Finding the pressure that gives PdTe2 (CdI2 type) the right Fermi velocity

This search looks for the pressure that brings the Fermi velocity of PdTe2 (CdI2 type) to 6.94 ×10⁵ m/s, to within 0.01 ×10⁵ m/s, using PBE in FLEUR MaX-R8.1. All values refer to crystal structures that were relaxed beforehand with PBEsol. Because runs can only be performed at 0, 0.5, 1 and 2 GPa, the question comes down to choosing among these settings.

The first run, at 0 GPa, gives 6.66 ×10⁵ m/s. Since the opening run was already at an extreme setting and fell short, the search could only move in one direction from there. It turned next to 1 GPa, which yields 6.79 ×10⁵ m/s. A straight line through the last two runs reaches the target at about 2.15 GPa. The nearest available setting is 2 GPa, which gives 6.94 ×10⁵ m/s. That is within the tolerance, so the search ends there, after three runs.